# LiNbO3 (R3c): shear strain between [0001] and [1-100] required for a target minimum direct gap

Calculations with PBEsol in SIESTA serve to find the shear strain between [0001] and [1-100] at which the minimum direct gap of LiNbO3 (R3c) equals 3.215 eV within 0.005 eV. Calculations are available only at 0, +1.2, +2.4 and +3.6 %.

The first run, at 0 %, gives 3.319 eV.

The value from the first run, made at an extreme setting, exceeds the target. With the search thus confined to one side, +2.4 % follows and gives 3.238 eV.

A straight line through the last two runs reaches the target at about +3.1 %. The nearest available setting, +3.6 %, gives 3.215 eV.

This lies within the tolerance, and the search ends after three runs.